The question here is which of 12 films that contain gallium reaches an electron affinity of 3.673 eV, give or take 0.040 eV. We calculated the electron affinity one candidate at a time, using HSE06@PBE in GPAW 26.7.0. The structures we used were relaxed beforehand with a different method, r2SCAN. From earlier calculations we already know the band gap for every candidate. These values are shown here:

```
candidate        crystal structure    film  band gap (eV)
Ga3AlAs4(11-20)               P3m1  10.0 Å          1.931
GaIn2P3(010)                  Imm2  18.2 Å          1.695
GaAgO2(11-20)                 R-3m   9.0 Å          1.938
GaInS3(11-20)                  R3c   9.5 Å          2.008
GaAlN2(11-20)                 P3m1   6.3 Å          3.505
GaP(10-10)                wurtzite  10.0 Å          2.113
GaIn3P4(010)                    Cm   8.1 Å          2.245
GaAs(110)              zinc blende   6.0 Å          0.876
AlGaO3(010)                     Cc   5.6 Å          4.926
GaAlSb2(010)                Pmc2_1   7.5 Å          1.320
Ga5P4N(100)                   Imm2   3.7 Å          2.941
AlGaSbAs(11-20)               P3m1   4.2 Å          2.243
```

Earlier results for films that contain gallium show that those with a larger band gap mostly have a smaller electron affinity. We used this to guide which candidate to try.

1. The first candidate is Ga5P4N(100), and its electron affinity comes out as 3.424 eV.
2. This is too low, so next we tried a crystal with a smaller band gap: GaIn3P4(010), whose band gap is 2.245 eV. It gives 3.544 eV.
3. Following a straight line through the last two points, the target should be at a band gap of roughly 1.497 eV. GaAlSb2(010) (1.320 eV) is the closest remaining candidate, and it gives 3.683 eV.

This matches 3.673 eV within the tolerance, so the search is over.